Using PBEsol in VASP 6.6.1, I look for the biaxial strain in the (001) plane at which LiCo3O6 (C2/m) reaches a volume per atom of 9.936 Å³, within 0.020 Å³. I can run calculations only at the following settings: -2, -1, 0, +1 and +2 %.

Run one, at -1 %: 9.555 Å³. My current result is too low, and stretching a crystal usually gives it more volume. I therefore chose +1 % and obtained 9.804 Å³. From a straight line through the last two points, the target lies at roughly +2.1 %. I use +2 % and get 9.925 Å³. That is within the tolerance, so the search ends here.